Targeting a specified density of states near the Fermi level in Cd2TeSe (P4/nmm) through control of share of Cd replaced by Ga

This search seeks the share of Cd replaced by Ga for which Cd2TeSe (P4/nmm) has a density of states near the Fermi level of 0.289 states/eV per atom, with a tolerance of 0.002 states/eV per atom. Each run is a rev-vdW-DF2 calculation performed in Quantum ESPRESSO. Within this study, a crystal can be evaluated at 0, 6.25, 12.5 and 25 % only.

A first calculation is made at 12.5 % and returns 0.285 states/eV per atom. The result lies below the target. To establish which way to proceed, the calculation is repeated at 0 %, with the result 0.386 states/eV per atom. The results at 0 % and 12.5 % enclose the target. The intermediate setting 6.25 % is therefore tried, with the result 0.290 states/eV per atom. The target of 0.289 states/eV per atom is thereby met within the tolerance, and the search stops here.